Which share of Si replaced by C gives Si (Ia-3) a volume per atom of 5.943 Å³, within 0.600 Å³? Runs with r2SCAN in GPAW are carried out until this is settled. Calculations can be carried out only at the following settings: 0, 12.5, 50, 75 and 100 %.

Starting at 12.5 %, the value comes out as 15.949 Å³. The result exceeds the target. With only one run, the direction is not yet known, so 50 % is tried next, giving 10.102 Å³. A straight line through the last two runs reaches the target at about 77 %. The nearest available setting is 75 %, which gives 7.441 Å³. The last two runs suggest, by a linear estimate, a setting of about 89 %. The closest one available is 100 %, and it yields 5.564 Å³. With this value the target of 5.943 Å³ is met within the tolerance, and the search is finished.